**Finding a crystal among crystals of space group Cc that has the wanted minimum direct gap**

We looked for a crystal with a minimum direct gap of 2.2 eV, give or take 0.2 eV, among 9 crystals of space group Cc. Candidates were calculated one by one with HSE06 in VASP 6.6.1. From earlier calculations, the candidates have the following values of volume per atom:

| candidate | volume per atom (Å³) |
|---|---|
| AsNO | 15.222 |
| MgAg2SnTe3S | 31.015 |
| In2S3 | 26.748 |
| Ag2HgSnTe3S | 31.528 |
| CdAg2SnTe3S | 31.530 |
| SiGeN2O | 12.812 |
| Ga2Se3 | 25.340 |
| PNO | 12.775 |
| SbNO | 20.892 |

For crystals of space group Cc, earlier results point to a rule: a larger volume per atom usually means a smaller minimum direct gap. That guides the choice of candidates.

1. The search begins with AsNO, at 4.8 eV.
2. That is too high, so next comes a crystal with a larger volume per atom: Ga2Se3, at 25.340 Å³. It gives 2.1 eV.

So this is the crystal we were looking for.